Biaxial strain in the (0001) plane and the static permittivity of Zn3SeS2 (P3m1)

We seek the biaxial strain in the (0001) plane at which Zn3SeS2 (P3m1) has a static permittivity of 10.07, within 0.04. The answer comes from PBEsol calculations in VASP 6.6.1. Only the settings 0, +1.2, +2.4 and +3.6 % are available for runs.

The first run, at 0 %, gives 9.52.
The search started from an extreme setting. That run gave a value that was too low. All remaining settings therefore lie on one side. The next choice was +2.4 %, which gave 10.05.
The run at +2.4 % gives 10.05, close enough to 10.07. In total, two runs were needed.